We look for the strain along [010] under uniaxial stress that brings the density of W2MoSeS5 (Cm) to 7.20 g/cm³ (tolerance 0.01 g/cm³), using PET-MAD-S 1.6+D3(BJ) in UPET 0.3.1. Runs are possible only at -2, -1, 0, +1 and +2 %.

The first run, at 0 %, gives 7.11 g/cm³.

The value so far is too low. Since stretching a crystal usually lowers its density, the next run uses -2 %. It gives 7.20 g/cm³. The value falls within the tolerance. No further run is needed.